To find out at which pressure the mean nearest-neighbour distance of FeW (Cmmm) equals 2.5913 Å to within 0.0030 Å, a series of r2SCAN calculations was run in VASP 6.6.1. Only the settings 0, 5, 10 and 15 GPa were available for the runs.

The first run, at 0 GPa, gives 2.6117 Å.

It is known that pressure usually brings the atoms closer together. As the current value was too high, this pointed towards 5 GPa, and that run returned 2.5924 Å.

As this falls within the allowed deviation from 2.5913 Å, the search stopped here, having taken two runs in total.